# Which share of S replaced by Te gives GaCuS2 (I-42d) the wanted lattice parameter c

The question is at which share of S replaced by Te the lattice parameter c of GaCuS2 (I-42d) reaches 10.841 Å, within 0.070 Å. I answered it with r2SCAN+rVV10+SOC calculations in the unnamed plane-wave code. Settings other than 0, 25, 50, 75 and 100 % cannot be run.

The first run, at 0 %, gives 10.476 Å.

With the first run at the limit of the range giving a value that was too low, every remaining setting lies on one side of it. Next in line was 25 %, which gave 10.846 Å.

That is close enough to 10.841 Å, so no further runs are needed.

By interpolation, the exact target of 10.841 Å lies at about 24.7 %.